Using CP2K 2026.2 with PBE, I went through 12 crystals of the CdI2 type one at a time to find one with a maximum zone-centre phonon frequency without LO shift of 221 cm⁻¹, within 20 cm⁻¹.

Each candidate's mean atomic mass is already available. The list:

```
candidate  mean atomic mass (u)
NbMo2                     94.94
V2C                       37.96
LiAu2                    133.63
BaSi2                     64.50
SrSi2                     47.93
W2Mo                     154.54
PdTe2                    120.54
Ta2C                     124.64
Al2Cu                     39.17
Ti2O                      37.24
Nb2C                      65.94
Cr2C                      38.67
```

The choice leans on earlier results for crystals of the CdI2 type, where a higher mean atomic mass has mostly meant a lower maximum zone-centre phonon frequency without LO shift. First candidate: PdTe2. Its maximum zone-centre phonon frequency without LO shift comes out at 177 cm⁻¹. The result is below the target, so the next candidate should have a lower mean atomic mass. NbMo2 has 94.94 u and comes out at 231 cm⁻¹. So this crystal is the one, and no further candidates need checking.